# Selection of crystals that contain gallium by minimum direct gap

This entry searches 11 crystals that contain gallium for a minimum direct gap of 2.39 eV, allowing a deviation of 0.10 eV. Each candidate is calculated separately with HSE06@PBE in GPAW. Before these calculations, the structures were relaxed with a different method, PBEsol.

Known in advance for all candidates is the mean atomic mass, as listed here:

| candidate | mean atomic mass (u) |
|---|---|
| Ga2In3N5 (Cm) | 55.39 |
| AlGa2As3 (I-4m2) | 65.20 |
| AlGaInAs3 (Cm) | 72.72 |
| AlGa6SbAs6 (Cm) | 72.62 |
| GaInO3 (I4/mcm) | 46.51 |
| Ga3AsP2 (Imm2) | 57.67 |
| Al2Ga5BiO12 (R3) | 40.18 |
| YAl6GaN8 (Pm) | 27.04 |
| Ga3AsP2 (I-4m2) | 57.67 |
| AlGa4BN6 (Cm) | 33.39 |
| Ga4GeO8 (C2/m) | 36.89 |

Within crystals that contain gallium, earlier calculations show that a smaller minimum direct gap mostly accompanies a higher mean atomic mass. Candidates are chosen with this in mind.

The first calculation concerns Ga2In3N5, and the result is 1.12 eV. A lower mean atomic mass is called for, as the last value was too low. For Al2Ga5BiO12, with a mean atomic mass of 40.18 u, the calculation gives 3.88 eV. According to a linear estimate, a mean atomic mass of approximately 48.39 u should meet the target. The nearest of the remaining crystals is GaInO3, whose mean atomic mass is 46.51 u, and the calculation gives 1.81 eV. The search ends without a match. From the results so far and the rule that guided the search, the wanted crystal should have a mean atomic mass between 40.18 u and 46.51 u. None of the untried candidates falls in that range. The closest result was that of GaInO3, at 1.81 eV.